The task was to set the share of Ni replaced by Li so that MnFeNi5Pt (P4/mmm) had a maximum atomic spin moment of 3.37 μB, within 0.01 μB. Calculations with PBEsol in VASP 6.6.1 answered it. The answer had to come from runs at 0, 5, 10 and 20 %. Those were the only settings allowed.

A first run at 0 % came out at 3.27 μB. The first run sat at the edge of the available settings, and its value came out too low. That left one side to search. 10 % came next and gave 3.32 μB. From the last two runs, a straight line gave about 20.0 %. We took 20 %, the closest available. It gave 3.36 μB. That met the tolerance. The search was over after three runs.